For LaCuO2 (R-3m), the aim is to find the biaxial strain in the (0001) plane at which the band gap becomes 2.878 eV, within 0.020 eV. This was done with PBEsol+U, using VASP. Keep in mind that we can run it at -2.4, -1.2, 0, +1.2 and +2.4 %, and at no other setting.

The first setting tried was 0 %, and it gave 3.106 eV. That is too high, and from one run alone it isn't clear which way to go, so the second run was at +1.2 %. It gave 3.008 eV.

The linear estimate from the two latest runs is about +2.8 %. At +2.4 %, the nearest setting available, the result was 2.868 eV. With 2.868 eV at +2.4 %, the target is met. In all, this took three runs.